**Tuning the mean nearest-neighbour distance of W3MoS8 (Imm2) through the biaxial strain in the (010) plane**

For W3MoS8 (Imm2), where does the mean nearest-neighbour distance hit 2.398 Å, to within 0.001 Å, as we vary the biaxial strain in the (010) plane? We find out with PBE+D3(BJ) in VASP. We're limited here, because the only settings available for a run are -1.6, -0.8, 0, +0.8 and +1.6 %.

The first run is at +1.6 %, and it comes out at 2.415 Å. The value so far is too high, and since stretching a crystal usually moves its atoms apart, the next setting to try is +0.8 %, which gives 2.409 Å. The linear estimate from the last two runs is about −0.67 %. We take −0.8 %, as close as we can get, which gives 2.400 Å. The step was in the right direction but too small. At −1.6 %, further on, we get 2.395 Å. So −1.6 % and −0.8 % sit next to each other in the list of settings, and the target, 2.398 Å, falls between their results, yet neither is close enough. The best we can do is −0.8 %, which gives 2.400 Å. Drawing a straight line between the two results, the target would be reached at about −1.12 %.